The question is which of 12 crystals that contain zinc comes within 0.08 eV/atom of a formation energy of -2.21 eV/atom. Calculations with SevenNet-l3i5 in SevenNet 0.13.0 check one candidate at a time.

The mean nearest-neighbour distance of each candidate is known from earlier calculations and appears below.

| candidate | structure | mean nearest-neighbour distance (Å) |
|---|---|---|
| MgZnCu | Imma | 2.67 |
| ZnNiAgPd | Cm | 2.68 |
| Li2ZnCdF6 | R3 | 2.01 |
| Zn2Hg2TeSe2S | R3m | 2.54 |
| Zn3Ga2Pt3 | Pmm2 | 2.63 |
| Li2ZnSiS4 | Pmn2_1 | 2.23 |
| Mg2ZnO3 | Immm | 2.13 |
| Hf3Zn2Au | P-3m1 | 2.89 |
| ZnPbTeSe | P3m1 | 2.72 |
| MgZn4O5 | R-3m | 2.15 |
| MgZn2CdS4 | Amm2 | 2.40 |
| Sc2ZnAl | P4/mmm | 2.89 |

Earlier results on crystals that contain zinc guide the selection. Where the mean nearest-neighbour distance is larger, the formation energy is mostly higher as well.

The candidate Li2ZnCdF6 goes first and gives -2.56 eV/atom.

The value is too low. Next comes MgZn4O5, with a larger mean nearest-neighbour distance of 2.15 Å, and it gives -1.58 eV/atom.

The linear estimate from the last two results is a mean nearest-neighbour distance of about 2.06 Å. The nearest remaining candidate is Mg2ZnO3, at 2.13 Å, which gives -2.24 eV/atom.

This crystal meets the target of -2.21 eV/atom. The search ends after three runs.